This search covers 12 crystals of the WC type. The goal is a maximum zone-centre phonon frequency without LO shift of 243.90 cm⁻¹ within 10.00 cm⁻¹, and we calculate candidates one at a time using PET-MAD-S 1.6 in UPET 0.3.1.

From earlier calculations, the volume per atom is already known for every candidate:

| candidate | volume per atom (Å³) |
|---|---|
| MgRu | 15.03 |
| InAg | 20.65 |
| LiPb | 23.29 |
| YZr | 27.36 |
| NbP | 15.97 |
| ZnAl | 15.50 |
| LuMg | 26.10 |
| NbN | 10.96 |
| MoSb | 19.65 |
| ZrHf | 23.04 |
| RuMo | 14.61 |
| MoC | 10.39 |

Earlier results for crystals of the WC type show that those with a larger volume per atom mostly have a lower maximum zone-centre phonon frequency without LO shift, which helps choose where to look next.

1. To start, we calculate ZrHf and get 135.71 cm⁻¹.
2. That is too low, so a crystal with a smaller volume per atom is next: MoSb, whose volume per atom is 19.65 Å³. It gives 249.66 cm⁻¹.

With that, the crystal we were after is found, after two runs.